Here we search 14 crystals with the rock-salt structure for a lattice parameter a of 5.4885 Å, allowing 0.1000 Å. The calculations use r2SCAN+D4 in VASP and treat one candidate at a time. We already know the mean atomic mass of each crystal, and the table gives these values.

\begin{tabular}{lr}
\hline
candidate & mean atomic mass (u) \\
\hline
InPd & 110.6 \\
TaN & 97.5 \\
SnSe & 98.8 \\
NdN & 79.1 \\
BaCu & 100.4 \\
LiF & 13.0 \\
EuS & 92.0 \\
YTe & 108.3 \\
LiH & 4.0 \\
ZrC & 51.6 \\
SnTe & 123.2 \\
AlN & 20.5 \\
CdS & 72.2 \\
CoO & 37.5 \\
\hline
\end{tabular}

For crystals with the rock-salt structure, earlier results suggest a simple trend: the mean atomic mass and the lattice parameter a tend to rise together, so a higher mean atomic mass mostly means a larger lattice parameter a. We let this trend guide the search. The calculation for NdN comes first and gives 5.0981 Å. Since the value is too low, the next candidate should have a higher mean atomic mass. We take TaN, with 97.5 u, which gives 4.3964 Å. The calculation for TaN moved away from the target. This shows that the mean atomic mass is not the only thing that counts, and we continue. We are below the target, and a crystal with a higher mean atomic mass comes next: SnTe, at 123.2 u. Its result is 6.3488 Å. From a linear estimate based on the last two runs, the target should lie at a mean atomic mass near 111.9 u. The closest candidate left is InPd, with 110.6 u. Its result is 5.4242 Å. That matches the target of 5.4885 Å, so this is the crystal we wanted, and the search is complete after four runs.